Finding the biaxial strain in the (001) plane that gives Hg3Bi2S2Cl8 (C2/m) a chosen density

For Hg3Bi2S2Cl8 (C2/m), the task is to find the biaxial strain in the (001) plane at which the density equals 5.802 g/cm³ to within 0.008 g/cm³. The runs below are r2SCAN+D3(BJ) calculations done in GPAW. You may choose only among -3, -2, -1 and 0 %, since no other settings can be run.

The search begins with a run at 0 %, which gives 5.699 g/cm³. To correct a value that is too low, we use the fact that stretching a crystal usually lowers its density. This leads to -2 %, and the run gives 5.806 g/cm³.

This is within the tolerance, so the search ends after two runs. An interpolation between the runs places the exact value of 5.802 g/cm³ near -1.93 %.